Target: a band gap of 1.80 eV (tolerance 0.01 eV) for SrTiO3 (cubic perovskite), adjusted through the biaxial strain in the plane normal to [111]. Method: PBEsol, the unnamed code. Within this data set, the setting takes the values 0, +0.5, +1, +1.5, +2 and +2.5 % only.

At 0 %, the first calculation yields 1.85 eV. A value that is too high at the very end of the range leaves only the settings on one side to be tried, and the search accordingly moved to +1 %, where the result was 1.77 eV.

Drawing a straight line through the last two points places the target at about +0.62 %. The run at +0.5 %, the nearest available setting, gives 1.81 eV. The result agrees with the target of 1.80 eV within the tolerance, so no further runs were made.

Table of all runs, in order of execution:

| strain (%) | band gap (eV) |
|---|---|
| 0 | 1.85 |
| 1 | 1.77 |
| 0.5 | 1.81 |